The question is which of 9 crystals that contain carbon has a density of 6.48 g/cm³, within 0.40 g/cm³. The density is calculated one candidate at a time with r2SCAN+SOC in the unnamed plane-wave code.

For every candidate, the mean atomic mass is known in advance. It is listed below.

| candidate | mean atomic mass (u) |
|---|---|
| Si2Ge3C (P3m1) | 48 |
| TaNb3C4 (Pm-3m) | 63 |
| HfTaWC3 (Imm2) | 97 |
| ZrZnSeC (P3m1) | 62 |
| TaMo2SiC4 (P3m1) | 56 |
| TaMoC2 (R3m) | 75 |
| W2C (CdI2 type) | 127 |
| TaNbCN (R3m) | 75 |
| TaNb4C2N3 (P-6m2) | 62 |

Among crystals that contain carbon, a higher mean atomic mass mostly goes with a higher density. The search uses this rule to choose the next candidate.

1. First, W2C is calculated. The result is 16.85 g/cm³.
2. The value is above the target. The next candidate needs a lower mean atomic mass. TaNb3C4 has 63 u and gives 9.40 g/cm³.
3. Too high, so we move to a lower mean atomic mass. The candidate is Si2Ge3C, at 48 u. The calculation yields 4.38 g/cm³.
4. The target is estimated at a mean atomic mass of about 54 u by a straight line through the last two points, and TaMo2SiC4, with 56 u, is the closest remaining choice. It gives 7.45 g/cm³.

After four runs, the screening stops without a suitable crystal. The wanted mean atomic mass should lie between 48 u and 56 u, given the results and the rule that guided the search. No candidate left to try falls inside this window. The nearest value came from TaMo2SiC4, with 7.45 g/cm³.